Tuning the density of TiMoN2 (P6_3/mmc) by means of the biaxial strain in the (0001) plane

For TiMoN2 (P6_3/mmc), we look for the biaxial strain in the (0001) plane giving a density of 7.046 g/cm³, accepting results within 0.020 g/cm³. The calculations use MACE-MPA-0 in MACE. Only the settings -2, -1, 0, +1 and +2 % are available for runs in this workflow.

The search begins with a run at 0 %. The result is 7.227 g/cm³. At this point the result is too high. It is known that stretching a crystal usually lowers its density, so the search moves to +1 %, obtaining 7.128 g/cm³. A straight line through the last two runs reaches the target at about +1.8 %. The nearest available setting is +2 %, which gives 7.032 g/cm³. The result is close enough to 7.046 g/cm³, and the search stops here after three runs.